At which biaxial strain in the (10-10) plane does the strain normal to the plane of MgZnO2 (P3m1) come to 2.25 %, within 0.20 %? This is determined with PBE+D3 in SIESTA 5.4.2. Calculations are available only at -2, -1, +1 and +2 %.

A first run at +2 % gives -2.16 %. The result is too low. It is known that a crystal that is stretched in a plane usually gets thinner across it, which points to +1 %. The run at +1 % gives -1.04 %. A straight line through the last two runs reaches the target at about -1.9 %. The nearest available setting, -2 %, gives 2.21 %. This meets the target within tolerance, which ends the search.

Below, each run is listed in the order in which it was carried out.

| strain (%) | normal strain (%) |
|---|---|
| 2 | -2.16 |
| 1 | -1.04 |
| -2 | 2.21 |